We look for a minimum direct gap of 2.82 eV, within 0.10 eV, among 12 crystals of three elements, calculating one candidate at a time with PBEsol in CP2K 2026.2. Earlier calculations give the volume per atom of each candidate:

\begin{tabular}{lr}
\hline
candidate & volume per atom (Å³) \\
\hline
VAlO4 (I-4m2) & 10.20 \\
ScGaO3 (R-3c) & 10.40 \\
La5LuO9 (P3m1) & 15.66 \\
LiBF4 (P-43m) & 10.12 \\
ZrSiC2 (P3m1) & 13.20 \\
NbAsO5 (P4/nmm) & 13.09 \\
Sc3Al2N5 (C2/m) & 10.20 \\
Na2PdC2 (P-3m1) & 18.26 \\
LuAlO3 (Imma) & 9.98 \\
ZnCO3 (R-3c) & 9.44 \\
HfTiO4 (R-3m) & 9.85 \\
ZrHfSe4 (Pc) & 22.73 \\
\hline
\end{tabular}

Among crystals of three elements, a larger volume per atom mostly goes with a smaller minimum direct gap, according to earlier results. This helps us choose.

First comes LiBF4: 8.83 eV. To come down, we choose Na2PdC2, whose volume per atom is larger, at 18.26 Å³. Its result is 0.77 eV. From the last two results, a linear estimate gives a volume per atom of about 16.19 Å³. We take La5LuO9, the nearest remaining crystal at 15.66 Å³, and get 3.69 eV. After three runs, we stop. The results and the search rule point to a volume per atom between 15.66 Å³ and 18.26 Å³ for the wanted crystal. No candidate left untried has a value there. The nearest we found was 3.69 eV, for La5LuO9.